Finding the strain along [110] under uniaxial stress at which NiPt2Ru (P4/mmm) has the volume per atom we want

Which strain along [110] under uniaxial stress brings the volume per atom of NiPt2Ru (P4/mmm) to 13.972 Å³? We accept anything within 0.010 Å³. To find out, we run PBE in VASP. The catch is that runs exist for -3.6, -2.4, -1.2 and 0 % and for nothing in between.

Start with 0 %. The value comes out at 14.049 Å³. The value came out too high. What we know is that stretching a crystal usually gives it more volume. So -2.4 % is the sensible next step. It gives 13.888 Å³. Draw a straight line through the last two runs. It hits the target at about -1.1 %. The nearest setting we can use is -1.2 %, and it gives 13.970 Å³. That is close enough to the target. The search took three runs.

All the runs are collected in the table that follows. The order is the order in which they were made.

```
strain (%)  volume per atom (Å³)
0                         14.049
-2.4                      13.888
-1.2                      13.970
```